The aim is to find, among 14 crystals of space group Pmmm that contain oxygen, one with a volume per atom of 13.2 Å³, within 0.3 Å³. Candidates are calculated one by one with PBE in VASP. For every candidate the mean atomic mass is known in advance:

| candidate | mean atomic mass (u) |
|---|---|
| TiGe3O8 | 32.8 |
| V3WO8 | 38.7 |
| CaCuTeO | 61.8 |
| BaSrMnCoO5 | 46.5 |
| RbHf2AlSO5 | 58.1 |
| ZrGe3O8 | 36.4 |
| TiNbV2O8 | 30.9 |
| BaSrCoNiO5 | 47.0 |
| GeSnO4 | 42.6 |
| TiNbMo2O8 | 38.4 |
| MoSnO4F2 | 39.6 |
| HfGe3O8 | 43.7 |
| CaCuSO | 37.9 |
| NbV2MoO8 | 34.9 |

Among crystals of space group Pmmm that contain oxygen, a higher mean atomic mass has mostly gone with a larger volume per atom in earlier results. The choice follows this trend.

1. For HfGe3O8, the first candidate, the volume per atom comes out as 10.6 Å³.
2. The result falls short of the target, so a crystal with a higher mean atomic mass follows. BaSrCoNiO5, with 47.0 u, gives 13.1 Å³.

The result lies within the tolerance, so this is the crystal being sought.